# Finding the biaxial strain in the (0001) plane that gives CrTe (NiAs type) the wanted mean nearest-neighbour distance

For CrTe (NiAs type), we search for the biaxial strain in the (0001) plane that gives a mean nearest-neighbour distance of 2.807 Å, within 0.002 Å. Each run uses PBE in VASP. We pick the answer from -1, 0, +1 and +2 %, because those are the only settings we can run.

We begin with 0 %, which gives 2.816 Å. So far the result is too high. We know that stretching a crystal usually moves its atoms apart, so the next run uses -1 % and gives 2.806 Å.

The result falls within the tolerance, and we stop after two runs. Between the runs, an interpolation puts exactly 2.807 Å at about -0.90 %.